The task is to find the share of As replaced by Sb at which the density of BaPd2AsP (Cmm2) reaches 7.40 g/cm³, within 0.01 g/cm³. PBEsol calculations in VASP 6.6.1 provide the answer. We can run calculations only at 0, 33.3, 66.7 and 100 %.

At 0 %, the first run yields 7.30 g/cm³. The search opens at the extreme end of the range, and the result there is too low. That leaves settings on one side only. We run 66.7 % next and obtain 7.37 g/cm³. The linear estimate from the last two runs puts the target near 95 %. We run the closest setting, 100 %, and get 7.40 g/cm³. This lies within the tolerance around the target of 7.40 g/cm³, so the search stops after three runs.